# NbRu3 (Cu3Au type): adjusting pressure to reach a prescribed volume per atom

At what pressure does NbRu3 (Cu3Au type) attain a volume per atom of 14.023 Å³, to within 0.020 Å³? Calculations with PBEsol in VASP are used to answer this. Within this study, a crystal can be evaluated at 0, 2.5, 5, 7.5 and 10 GPa only.

The first run, at 0 GPa, gives 14.267 Å³. So far the value is too high. It is known that pressure lowers the volume per atom. The search therefore moves to 2.5 GPa, and the result is 14.149 Å³. According to a linear estimate based on the last two runs, the target should be met at about 5.2 GPa. At 5 GPa, the nearest setting that can be used, the result is 14.037 Å³. This value satisfies the tolerance, and the search therefore ends.